For Cu3Au5Sn8 (C2/m), the aim is a density of 10.44 g/cm³, within 0.01 g/cm³. The question is what biaxial strain in the (001) plane gets there, and r2SCAN calculations in the unnamed code answer it. Runs are possible at -1.5, -0.75, 0, +0.75 and +1.5 %, and at no other settings.

At −1.5 %, the starting point, the result is 10.50 g/cm³. It is well established that stretching a crystal usually lowers its density. Given that the current value is too high, 0 % is the natural next choice, and it yields 10.37 g/cm³.

Drawing a straight line through the last two results points to roughly −0.81 %. The closest setting on offer, −0.75 %, yields 10.44 g/cm³. That is within the tolerance, so the search ends after three runs.